To find the pressure that brings the change in volume per atom of TaVMoO8 (Cm) to -6.05 %, within a tolerance of 0.20 %, a sequence of MACE-MPA-0 calculations was run with MACE. Because runs can be performed only at 2.5, 5, 7.5 and 10 GPa, the discussion that follows is confined to these settings.

The first run, at 2.5 GPa, gives -2.00 %. A value that is too high at the very end of the range leaves only the settings on one side to be tried, and the search accordingly moved to 5 GPa, where the result was -3.56 %. A linear estimate based on the two latest runs gives roughly 9.0 GPa, and the calculation at the closest available setting, 10 GPa, returns -6.13 %. The result is therefore close enough to the target, and the search concluded after three runs.

Each of the calculations discussed above is listed in the table that follows, in the order in which it was run.

```
pressure (GPa)	change in volume (%)
2.5	-2.00
5	-3.56
10	-6.13
```